It is to be determined at which pressure a Drude plasma energy of 9.10 eV ± 0.02 eV is obtained for ZrN (rock salt). r2SCAN calculations are run in the unnamed code for this. No settings other than 0, 4, 8 and 16 GPa are accessible for the runs.

A first run at 0 GPa gives 8.91 eV. Too low a value was returned by the first run, made at an extreme setting. This left settings on a single side, of which 8 GPa was taken next. It gave 9.11 eV. Since the tolerance is satisfied, the search stops at this point, after two runs.